**Finding the pressure that gives Si2SnO6 (C2) a chosen density**

Which pressure yields a density of 5.056 g/cm³ (within 0.070 g/cm³) for Si2SnO6 (C2)? We answer with LDA calculations in VASP. The set of possible settings consists of 0, 4, 8 and 16 GPa and nothing in between.

At 0 GPa, the first calculation yields 3.721 g/cm³.

We know that pressure raises the density. With the current value too low, this points to 8 GPa, which yields 4.630 g/cm³.

We continue in the same direction to 16 GPa and get 5.080 g/cm³.

With this run the target 5.056 g/cm³ is met within the tolerance. The search is complete after three runs.

The table lists every run described above, in the order in which we make them.

| pressure (GPa) | density (g/cm³) |
|---|---|
| 0 | 3.721 |
| 8 | 4.630 |
| 16 | 5.080 |